### Finding a crystal of the required formation energy among crystals that contain rubidium

This search goes through 8 crystals that contain rubidium one at a time, calculating the formation energy with PBE+U in VASP, until one reaches -1.334 eV/atom within 0.050 eV/atom. Below, for each candidate, is its mean atomic mass, which is known beforehand.

```json
[
  {"candidate": "RbAlNiF6", "structure": "Imma", "mean atomic mass (u)": 31.7},
  {"candidate": "Rb3KMn2F12", "structure": "P-4m2", "mean atomic mass (u)": 35.2},
  {"candidate": "Rb2Co3O4", "structure": "C2/c", "mean atomic mass (u)": 45.7},
  {"candidate": "RbCrGaO4", "structure": "Imm2", "mean atomic mass (u)": 38.7},
  {"candidate": "RbCoPO4", "structure": "R-3", "mean atomic mass (u)": 34.2},
  {"candidate": "CsRbCrF6", "structure": "Cmcm", "mean atomic mass (u)": 42.7},
  {"candidate": "Rb2Ni3PbF12", "structure": "R-3m", "mean atomic mass (u)": 43.5},
  {"candidate": "RbCoGeO4", "structure": "P2_1", "mean atomic mass (u)": 40.1}
]
```

As a guide: in earlier results for crystals that contain rubidium, a higher mean atomic mass usually came with a higher formation energy.

1. Starting with RbCoGeO4: -1.822 eV/atom.
2. Since that is too low, Rb2Ni3PbF12 is run next for its higher mean atomic mass (43.5 u). It gives -2.494 eV/atom.
3. Against expectation, Rb2Ni3PbF12 lands further from the target. Mean atomic mass is evidently not the only factor, and the search continues. Since that is too low, Rb2Co3O4 is run next for its higher mean atomic mass (45.7 u). It gives -1.347 eV/atom.

This crystal meets the target of -1.334 eV/atom, so no further candidates need checking.